# Finding the biaxial strain in the (001) plane that gives CaHf2O5 (Cmcm) a target volume per atom

The target is a volume per atom of 13.666 Å³ for CaHf2O5 (Cmcm), with a tolerance of 0.020 Å³, and the setting to be varied is the biaxial strain in the (001) plane. The calculations are done with LDA in VASP. The calculations are possible at the settings -1.5, -0.75, 0, +0.75 and +1.5 % and at no others.

The first calculation, at 0 %, gives 13.909 Å³.

So far the value is too high. Since stretching a crystal usually gives it more volume, the next setting should lie on the side that corrects this, and -1.5 % was chosen. It gave 13.676 Å³. With this result the target of 13.666 Å³ is met within the tolerance, and the search ends.